Using PET-OMAD-S in UPET, we seek the biaxial strain in the (001) plane for which the strain normal to the plane of MnCoNiW (Fmmm) comes to 1.153 %, allowing a tolerance of 0.100 %. Only the settings -1.5, -0.75, +0.75 and +1.5 % were available for the calculations, and any answer must be drawn from them.

At +0.75 %, the initial run gives -0.473 %. The value so far was too low. Because a crystal that is stretched in a plane usually gets thinner across it, the next run used -1.5 %, which gave 1.109 %. That is close enough to the target of 1.153 %, and the search is complete after two runs.